The question addressed here is at which strain along [100] under uniaxial stress the minimum direct gap of ScTaO4 (Cmc2_1) reaches 3.524 eV, within 0.007 eV. It is answered by LDA calculations in VASP 6.6.1. All values refer to crystal structures that had been relaxed with r2SCAN in an earlier step. The set of settings at which runs are possible is limited to -1.2, 0, +1.2 and +2.4 %.

A first calculation at +2.4 % gives 3.573 eV. The search began at an extreme of the available settings. The value obtained there was too high, which leaves only settings on one side. Of these, +1.2 % is taken next and gives 3.564 eV. The change was in the right direction but insufficient, so the next run is made further on, at -1.2 %. It yields 3.439 eV. The straight line through the two most recent results meets the target at roughly +0.4 %. At 0 %, the nearest setting that can be used, the calculation gives 3.519 eV. This value meets the target of 3.524 eV within the tolerance, and no further run is needed.

The table below lists every run from the preceding description, ordered by time of execution.

```
strain (%)  minimum direct gap (eV)
2.4                           3.573
1.2                           3.564
-1.2                          3.439
0                             3.519
```